We want to find, among 10 crystals that contain tantalum, one whose density of states near the Fermi level is 0.30 states/eV per atom to within 0.01 states/eV per atom. Each candidate is calculated in turn with PBEsol in Quantum ESPRESSO 7.5. The table below lists the mean nearest-neighbour distance of each candidate, taken from earlier calculations.

```
candidate  structure  mean nearest-neighbour distance (Å)
TaIr6SiGe        P-6                               2.5706
HfTa3CN3       Pm-3m                               2.2093
Ta2W3CN4          Cm                               2.1813
TiTaC2      I4_1/amd                               2.1727
TaAl2W5        P-4m2                               2.5615
TaPdGe        P4/nmm                               2.5923
TaNbN2          Pmm2                               2.2070
Ta2Nb2CN3       P3m1                               2.2148
TaCrN2        P4/mmm                               2.1109
TaGaNi2      Heusler                               2.5555
```

For crystals that contain tantalum, a larger mean nearest-neighbour distance mostly goes with a higher density of states near the Fermi level, as earlier results show. We use this to choose among the candidates.

We begin with TiTaC2, which gives 0.28 states/eV per atom.

That falls short, so a crystal with a larger mean nearest-neighbour distance is next. For TaNbN2, with a mean nearest-neighbour distance of 2.2070 Å, we find 0.07 states/eV per atom.

Here the rule of thumb fails: TaNbN2 lies further from the target, which shows that the mean nearest-neighbour distance is not the only factor. Since the result is too low, we move to TaAl2W5, whose mean nearest-neighbour distance of 2.5615 Å is larger. Its result is 0.30 states/eV per atom.

This is the crystal we wanted, and the search ended after three runs.